We want to find the pressure at which ZrHf7Si8 (Pmmm) has a lattice parameter c of 9.2798 Å, allowing a tolerance of 0.0500 Å. The calculations use r2SCAN in VASP 6.6.1. Only the settings 0, 4, 8 and 16 GPa were available for the runs.

The initial setting is 0 GPa, and it gives 9.6540 Å. Because pressure usually shortens the lattice parameters, a result that is too high tells us which side of the range to try next. We therefore choose 4 GPa and obtain 9.2935 Å. This is within the tolerance of the target, so the search ends here.